The aim is a minimum direct gap of 2.087 eV for Al4SbAsP2 (Pmm2), within 0.004 eV. The strain along [100] under uniaxial stress required is searched for with PBE0@PBE in GPAW 26.7.0. Prior to these calculations, the structures had been relaxed with PBE. Calculations are available for 0, +0.5, +1 and +1.5 % only.

At 0 %, the first run yields 2.001 eV. A value that is too low was obtained in the first run, which used the extreme setting. Only one side is therefore left, and +0.5 % is run next, giving 2.033 eV. A linear estimate from the last two runs places the target at about +1.34 %, so the nearest available setting, +1.5 %, is used. It gives 2.084 eV. The target is thus met within the tolerance after three runs.